Search over biaxial strain in the (0001) plane for a target Fermi velocity in WN (WC type)

The question addressed here is what biaxial strain in the (0001) plane gives WN (WC type) a Fermi velocity of 7.09 ×10⁵ m/s, within 0.02 ×10⁵ m/s. It is answered by a sequence of revPBE calculations in FLEUR. The calculations start from structures that had already been relaxed at the PBEsol level. Calculations are available only at the following settings: -1.6, -0.8, 0, +0.8 and +1.6 %.

At 0 %, the initial calculation yields 7.13 ×10⁵ m/s.

The result lies above the target. To establish the direction of the trend, a second run is performed at -0.8 %, with the result 7.24 ×10⁵ m/s.

The last step moved the value away from the target, so the next run is made on the other side, at +1.6 %. It gives 7.02 ×10⁵ m/s.

A linear estimate based on the last two results places the target near +0.84 %. The closest setting that can be used is +0.8 %, and it yields 7.08 ×10⁵ m/s.

This is close enough to the target of 7.09 ×10⁵ m/s to satisfy the tolerance. The search therefore ends, having required four runs.

For reference, all runs are summarised below in chronological order.

| strain (%) | mean Fermi velocity (×10⁵ m/s) |
|---|---|
| 0 | 7.13 |
| -0.8 | 7.24 |
| 1.6 | 7.02 |
| 0.8 | 7.08 |